The question is which share of Ti replaced by Sn brings the lattice parameter a of MgTi2O5 (Cmcm) to 3.70 Å, within 0.01 Å. Calculations with LDA in Quantum ESPRESSO 7.5 answer it. The set of possible settings is limited to 0, 25, 50, 75 and 100 %.

The first run, at 75 %, gives 3.86 Å.
The value is too high, and one run gives no direction. So the next run is at 50 %. It gives 3.81 Å.
Right direction, too small a step. The next setting is 25 %. It yields 3.75 Å.
The linear estimate from the last two runs is about 4 %. The closest setting on offer is 0 %. The result is 3.70 Å.
The result lies within the tolerance. No further runs are needed.